### Searching crystals of two elements for a wanted minimum direct gap

In this exercise, the minimum direct gap of 10 crystals of two elements is calculated one at a time with WC in Quantum ESPRESSO 7.5 until one comes within 0.20 eV of 5.25 eV. The crystal structures were relaxed beforehand with PBE, a different method from the one used for these values. Each candidate's mean atomic mass is given below. It does not need to be calculated:

```
candidate  structure  mean atomic mass (u)
Ga2O3           Ia-3                  37.5
LuN        rock salt                  94.5
RuSi           P2_13                  64.6
HfO2        P4_2/nmc                  70.2
HfO2          rutile                  70.2
SiO2          rutile                  20.0
ZrO2        fluorite                  41.1
Au2O3           Fdd2                  88.4
CaF2        fluorite                  26.0
Al2O3           Ia-3                  20.4
```

To pick the next candidate, we use a trend seen in earlier results for crystals of two elements: a higher mean atomic mass mostly comes with a smaller minimum direct gap.

The search begins with ZrO2, whose minimum direct gap is 3.65 eV. With the value below the target, Al2O3 is chosen for its lower mean atomic mass of 20.4 u. It yields 5.14 eV. Here the search ends, since this is the crystal we wanted.